### Setting the mean nearest-neighbour distance of CdCu2SnTe4 (I-42m) by means of strain along [110] under uniaxial stress

The task is to find the strain along [110] under uniaxial stress at which the mean nearest-neighbour distance of CdCu2SnTe4 (I-42m) reaches 2.6477 Å, within 0.0004 Å. Calculations with r2SCAN in VASP answer this. Calculations are available only at 0, +1, +2 and +3 %.

The starting point is 0 %. There the value is 2.6447 Å. A result that is too low calls for a change of setting. The change is chosen because stretching a crystal usually moves its atoms apart. +2 % is taken next. It yields 2.6503 Å. A straight line through the last two runs reaches the target at about +1.1 %. The nearest available setting is +1 %. It gives 2.6476 Å. This is within the tolerance. The search ends here.